At which pressure does the change in volume per atom of SnSiO4 (P2_1) reach −16.815 %, within 0.700 %? I answer this question with SevenNet-0 calculations in SevenNet. The settings at which I am able to carry out runs are 1.5, 3, 4.5 and 6 GPa.

A run at 4.5 GPa comes first, and it yields −20.894 %.

This falls short of the target. To learn which way the value moves, I need a second run, and at 3 GPa I get −16.628 %.

That is close enough to the target of −16.815 %, and I stop after two runs.